Looking among 9 crystals of space group R-3m that contain copper for a density of 8.1 g/cm³ within 0.2 g/cm³. Density is calculated for one candidate at a time, with MACE-MPA-0 in MACE.

Known mean atomic mass of the candidates:

```
candidate   mean atomic mass (u)
Li2Mn3CuO8                 26.45
ZrCu                       77.39
LaCuPO                     62.36
ZnCdCu8O10                 42.31
In2Ni3Cu3                  74.54
InCu3O2                    56.24
Sr2CuBrO2                  58.45
PrCuO2                     59.11
CuPt                      129.31
```

The choice is guided by earlier results for crystals of space group R-3m that contain copper: where the mean atomic mass is higher, the density is mostly higher.

1. Li2Mn3CuO8 first: 4.2 g/cm³.
2. That is too low, so the next candidate has a higher mean atomic mass: PrCuO2, with 59.11 u. It gives 5.5 g/cm³.
3. The last two results, joined by a straight line, reach the target at a mean atomic mass of approximately 124.43 u. The next candidate is therefore CuPt (129.31 u), giving 15.3 g/cm³.
4. By a straight line through the last two points, the target lies near 77.73 u in mean atomic mass. ZrCu (77.39 u) is nearest and gives 7.0 g/cm³.

The search stops here. Judging by the results so far and the rule that guided the search, the wanted crystal has a mean atomic mass between 77.39 u and 129.31 u. None of the candidates not yet tried is in that range. The closest so far is ZrCu, with 7.0 g/cm³.